### Change in volume per atom of Mg4ZnCdO6 (P2/m) as a function of pressure

For Mg4ZnCdO6 (P2/m), the pressure is varied until the change in volume per atom lies within 0.3 % of -8.2 %. The change in volume per atom at each setting is calculated with PBEsol in VASP. Runs are available only at 4, 8, 12 and 16 GPa.

We begin at 8 GPa and obtain -4.4 %. Since the result lies above the target and the direction of change is not yet known, a second run follows at 16 GPa: -8.0 %. The result matches the target of -8.2 % within the tolerance, so the search stops after two runs.